Target: a density of 5.19 g/cm³ for CsPbBr3 (Pnma), tolerance 0.01 g/cm³. Variable: share of Br replaced by I. Calculations: PET-MAD-S 1.6 in UPET 0.3.1. Only the settings 0, 33.3, 50, 75 and 100 % can be run.

Starting at 0 %, the calculation gives 5.01 g/cm³. The extreme setting used first gave a value below the target, so the search continues on one side only, with 50 %. The result is 5.07 g/cm³.

The step was too small. Going further, to 75 %, gives 5.14 g/cm³. A straight line through the last two runs reaches the target at about 93 %. The nearest available setting is 100 %, which gives 5.19 g/cm³. The result meets the target of 5.19 g/cm³ within tolerance. The search ends after four runs.